For Ta3AlC2 (P6_3/mmc), at which biaxial strain in the (10-10) plane does the strain normal to the plane come to 1.460 % within 0.100 %? This is settled by PBE calculations in the unnamed plane-wave code. We can run at -2.4, -1.2, +1.2 and +2.4 % and at no other settings.

Starting at +1.2 %, the result is -0.669 %. -1.2 % was chosen next because a crystal that is stretched in a plane usually gets thinner across it and the last value was too low. It comes out at 0.725 %. The last two runs, joined by a straight line, point to roughly -2.5 %. Running at -2.4 %, the nearest available, gives 1.517 %. Inside the tolerance, so no further runs are needed. Three runs in all.

Table of runs below, listed in the order they were carried out.

```
strain (%)  normal strain (%)
1.2                    -0.669
-1.2                    0.725
-2.4                    1.517
```